# On the biaxial strain in the (001) plane required for a given strain normal to the plane of NbGe2 (I4/mmm)

The aim was a strain normal to the plane of 0.364 % for NbGe2 (I4/mmm), to within 0.070 %, by adjusting the biaxial strain in the (001) plane. The calculations used PBEsol in GPAW 26.7.0. Runs are possible at -1.5, -0.75, +0.75 and +1.5 % and at no other settings.

At -1.5 %, the calculation gives 0.750 %.

Because a crystal that is stretched in a plane usually gets thinner across it, and the current value is too high, the appropriate next step is +0.75 %. The run there gives -0.321 %.

Linearly, the target would be reached at about -0.69 %. The nearest setting available is -0.75 %, and it yields 0.344 %.

That is close enough to the target of 0.364 %, and the search concludes after three runs.

For reference, the table below lists all runs described above, in the order in which they were made.

| strain (%) | normal strain (%) |
|---|---|
| -1.5 | 0.750 |
| 0.75 | -0.321 |
| -0.75 | 0.344 |